Among 13 crystals that contain cobalt, a crystal with a density of 4.4 g/cm³ within 0.3 g/cm³ is sought. The density is calculated for one candidate at a time, with PBEsol in VASP 6.6.1.

Each candidate is listed below with its known mean atomic mass.

```
candidate          mean atomic mass (u)
Co7IrSi4 (Pmm2)                   59.76
Co3Ni3N2 (P321)                   47.61
Co2Cu2Ag (R-3m)                   70.57
CoPd4PtSi3 (Pm)                   84.88
VCr5Co4 (P4/mmm)                  54.67
ZrNbCo4Si4 (C2/m)                 53.22
NbAl2Co (I-4m2)                   51.45
Ca2CoO3 (Immm)                    31.18
VCo2Ir2Ge (P-6m2)                104.31
Co5Ir3 (Fmm2)                    108.92
FeCo2Ni (P4/mmm)                  58.10
TiCoSi4 (Amm2)                    36.52
TaV2Co6Ni3 (R-3m)                 67.71
```

For crystals that contain cobalt, earlier results indicate that the density is mostly higher where the mean atomic mass is higher. Candidates are chosen accordingly.

1. The search starts with VCo2Ir2Ge, which gives 13.4 g/cm³.
2. A lower mean atomic mass is sought because the last value is too high. The candidate TiCoSi4 (36.52 u) is taken and gives 4.8 g/cm³.
3. A straight-line estimate through the last two results gives a mean atomic mass of about 33.37 u. The nearest remaining candidate, Ca2CoO3 at 31.18 u, yields 4.4 g/cm³.

The target of 4.4 g/cm³ is met, so this is the crystal that was looked for.